Task: find the strain along [001] under uniaxial stress at which the band gap of Ge3SnO8 (P2) reached 1.70 eV, within 0.02 eV. Calculations were run with PBEsol+D3(BJ) in GPAW 26.7.0. Before these runs, the structures had been relaxed using PBEsol. Only the settings -2, -1, 0, +1 and +2 % were available for runs.

Started at 0 %. Result: 1.60 eV.
Too low. With only one point the direction was not known, so a second run followed at -2 %, giving 1.74 eV.
A linear estimate placed the target at about -1.4 %. The run was made at -1 % instead, as the nearest possible setting, and gave 1.69 eV.
That met the target within the tolerance. The search was closed after three runs.